Calculations with PBEsol in VASP 6.6.1, one candidate at a time, should find which of 11 crystals of space group Pmm2 has a formation energy of −2.6798 eV/atom within 0.1000 eV/atom. We start from the mean atomic mass of each candidate, which the table gives:

```
candidate	mean atomic mass (u)
NbCo2Ru	77.96
HfTiPb2O6	73.68
In2Sb2As3P	91.11
Zr4SiGe3	76.36
TiTaSiGe	82.38
Ni4SbAs2P	67.17
Nb2O5	37.97
Hf3Nb5N8	69.50
SrZnAsI	88.71
LuZrHf2	155.79
Ti2Ta2Si3Ge	76.81
```

Earlier results for crystals of space group Pmm2 show that those with a higher mean atomic mass mostly have a higher formation energy, and this guides the choice of the next candidate.

Starting with Ni4SbAs2P, we find a formation energy of −0.3346 eV/atom. This is too high, so the next candidate has a lower mean atomic mass: Nb2O5, with 37.97 u. It gives −2.7204 eV/atom. This value meets the target of −2.6798 eV/atom, so the search has found its crystal.